At which biaxial strain in the (110) plane does the in-plane stress of CoNi2Si6 (I4/mmm) reach 1.1 GPa, within 0.2 GPa? We answer this with PBE calculations in the unnamed plane-wave code. The choice is limited to -1, -0.5, +0.5 and +1 %, the only settings at which runs can be made.

At -0.5 %, the first result is -1.0 GPa. So far the result is too low. We know that more stretching needs more tensile stress, so we move to +1 % and get 1.9 GPa. A linear estimate from the last two runs points to about +0.59 %, so we run at +0.5 %, the closest setting, and get 1.0 GPa. This meets the target within the tolerance, and the search ends.

The following table summarises each run in the order of calculation.

\begin{tabular}{lr}
\hline
strain (\%) & in-plane stress (GPa) \\
\hline
-0.5 & -1.0 \\
1 & 1.9 \\
0.5 & 1.0 \\
\hline
\end{tabular}